Let's find which share of W replaced by Nb brings the mean nearest-neighbour distance of W2SeS3 (single layer) to 2.508 Å, within 0.004 Å. The calculations use PBE in CP2K. We can only run the calculation at a fixed set of settings, namely 0, 25, 50, 75 and 100 %.

The first run, at 75 %, gives 2.467 Å. The result is too low. To find out which direction helps, we make a second run at 100 %, which comes out at 2.510 Å. Since this is within the tolerance of the target value, there is no need for another run. An interpolation between the runs puts an exact 2.508 Å at roughly 98.8 %.